The biaxial strain in the (100) plane required for a target density of TiTaNbCo9 (P4mm)

The density of TiTaNbCo9 (P4mm) should reach 9.74 g/cm³, within 0.01 g/cm³. The biaxial strain in the (100) plane needed for this is found from MACE-MPA-0 calculations in MACE. Calculations are available only at the following settings: -1.6, -0.8, 0, +0.8 and +1.6 %.

The run at −0.8 % comes first and gives 9.88 g/cm³. The value so far is too high. Since stretching a crystal usually lowers its density, the next run uses +0.8 %, which gives 9.74 g/cm³. This is within the tolerance, which ends the search after two runs.